Which of 15 crystals of space group Immm has a density of 7.4 g/cm³, within 0.2 g/cm³? The density is calculated with PBE in CP2K 2026.2, one candidate at a time. The known mean atomic mass of the candidates is as follows.

```json
[
  {"candidate": "NbPS", "mean atomic mass (u)": 51.98},
  {"candidate": "SiGe3O8", "mean atomic mass (u)": 31.16},
  {"candidate": "CuPd3Sn2", "mean atomic mass (u)": 103.37},
  {"candidate": "TiNb2C3", "mean atomic mass (u)": 44.95},
  {"candidate": "ZrNbB4", "mean atomic mass (u)": 37.90},
  {"candidate": "Al8Ni2Cu4IrRu", "mean atomic mass (u)": 55.04},
  {"candidate": "Cd2CuO3", "mean atomic mass (u)": 56.06},
  {"candidate": "Hf2Nb3CN4", "mean atomic mass (u)": 70.37},
  {"candidate": "Ge7Se5S2", "mean atomic mass (u)": 69.10},
  {"candidate": "ZrTi4N5", "mean atomic mass (u)": 35.27},
  {"candidate": "Si2GeSnO8", "mean atomic mass (u)": 31.29},
  {"candidate": "Pb3SeS2", "mean atomic mass (u)": 127.45},
  {"candidate": "Zr2HfN3", "mean atomic mass (u)": 67.16},
  {"candidate": "Y2Al3N5", "mean atomic mass (u)": 32.88},
  {"candidate": "InSbSe3", "mean atomic mass (u)": 94.70}
]
```

Earlier work on crystals of space group Immm shows a trend. A higher mean atomic mass mostly comes with a higher density. The next candidate is chosen with this in mind.

First comes SiGe3O8. Its result is 5.5 g/cm³. This lies below the target. We therefore try Zr2HfN3, whose mean atomic mass is higher, at 67.16 u. Its result is 9.3 g/cm³. A straight line through the last two results puts the target at a mean atomic mass of about 49.16 u. Of the crystals left, NbPS comes nearest, with 51.98 u. It gives 5.3 g/cm³. By a straight line through the last two results, the target needs a mean atomic mass of about 59.95 u. We pick Cd2CuO3, whose mean atomic mass of 56.06 u is closest. It gives 7.3 g/cm³. This meets the target of 7.4 g/cm³, so the search ends here.